## Finding the biaxial strain in the (111) plane that gives CsCl (CsCl type) a chosen in-plane stress

Using PBEsol in VASP 6.6.1, we look for the biaxial strain in the (111) plane that brings the in-plane stress of CsCl (CsCl type) to −0.350 GPa, within 0.030 GPa. The set of allowed settings is limited to -1, -0.5, +0.5 and +1 %.

At +0.5 %, the first run gives a value of 0.163 GPa. At this point the value is too high. It is known that more stretching needs more tensile stress, so the search moves to −0.5 %. The result there is −0.169 GPa.

If we draw a straight line through the last two results, it meets the target at roughly −1.05 %. We use the closest setting, −1 %, and obtain −0.344 GPa. That is close enough to −0.350 GPa, and no further runs are needed.

The runs discussed above are gathered in the following table, listed in the order they were carried out.

| strain (%) | in-plane stress (GPa) |
|---|---|
| 0.5 | 0.163 |
| −0.5 | −0.169 |
| −1 | −0.344 |